# Ni2Pt2Si3Ge (P4mm): adjusting biaxial strain in the (001) plane to reach a set mean nearest-neighbour distance

At what biaxial strain in the (001) plane does Ni2Pt2Si3Ge (P4mm) have a mean nearest-neighbour distance of 2.367 Å, within 0.002 Å? PBE runs in the unnamed code are used to find out. The available settings are -2, -1, 0, +1 and +2 %, and nothing in between can be run.

At 0 %, the first result is 2.351 Å.

That is too low. One run cannot show which way to go, so a second one follows at -1 %. It gives 2.359 Å.

The last two results, joined by a straight line, point to about -2.0 %. At -2 %, the closest setting, the value is 2.368 Å.

Close enough to 2.367 Å. The search stops after three runs.